Sought is the one among 11 crystals of three elements whose Debye temperature equals 104 K within 10 K. Each candidate is calculated in turn with PBEsol using VASP. Listed below is the volume per atom for each candidate, as found in earlier calculations.

```
candidate,volume per atom (Å³)
LiCdAs (half-Heusler),20.3
CsAg2I3 (Cmcm),38.6
AlAsO4 (I-4),16.5
LuNiP (half-Heusler),16.2
BaSrO2 (P-6m2),18.2
ScHf3N4 (Pm-3m),11.2
BaMgGa3 (I-4m2),23.0
ZrTiAg (P4/nmm),18.5
ZrGeO4 (P4/nbm),10.3
HfSnO4 (P-42_1m),12.3
SrHBr (P4/nmm),20.9
```

Earlier results for crystals of three elements show that those with a larger volume per atom mostly have a lower Debye temperature. This guides the choice of candidates.

Starting with BaSrO2, the calculation gives 323 K. For BaMgGa3, chosen for its larger volume per atom of 23.0 Å³ after a result that was too high, the calculation gives 288 K. Since the result is too high, the next candidate has a larger volume per atom. CsAg2I3, with 38.6 Å³, gives 100 K. Since the result falls within the tolerance of the target, this crystal is the answer and the search ends.